Finding the biaxial strain in the (0001) plane that gives CrGeTe3 (R-3) its desired mean nearest-neighbour distance

The aim here is to find the biaxial strain in the (0001) plane at which CrGeTe3 (R-3) attains a mean nearest-neighbour distance of 2.588 Å, to within 0.002 Å. The answer comes from calculations with SevenNet-l3i5+D3(BJ), run in SevenNet 0.13.0. Calculations are available only at the following settings: -2, -1, 0, +1 and +2 %.

The first run, at +2 %, gives 2.620 Å. It is well established that stretching a crystal usually moves its atoms apart. As the current result was too high, the setting +1 % was the sensible next choice, and it returned 2.611 Å. A straight line through the previous two results meets the target at approximately -1.6 %. Running at the nearest available setting, -2 %, gives 2.588 Å. This meets the target within the tolerance, and three runs were needed in all.